# Screening crystals that contain cadmium for a given band gap

Which of 9 crystals that contain cadmium has a band gap of 2.7 eV, within 0.1 eV? To answer this, I calculated the band gap of one candidate after another with revPBE+D3(BJ) in SIESTA 5.4.2.

The volume per atom of each candidate is known from earlier calculations and is listed below.

| candidate | structure | volume per atom (Å³) |
|---|---|---|
| CdHg4Te4Se | R3m | 33.693 |
| Cd5HgTeSe2S3 | Pm | 27.657 |
| CdTe | wurtzite | 34.435 |
| Cd2SeS | P3m1 | 26.777 |
| Al2CdS4 | spinel | 19.094 |
| CdS | wurtzite | 25.039 |
| CdHg2Te3 | Imm2 | 34.729 |
| Cd5HgSe3S3 | Pm | 26.880 |
| CdSe | wurtzite | 28.586 |

I picked the next candidate using a trend seen in earlier results for crystals that contain cadmium, where those with a larger volume per atom mostly have a smaller band gap. The first candidate is CdS, whose band gap comes out as 1.5 eV. Since the result falls short of the target, the next candidate has a smaller volume per atom. I took Al2CdS4 (19.094 Å³) and obtained 2.7 eV. With this result, the crystal meets the target value 2.7 eV, and no further candidates were needed.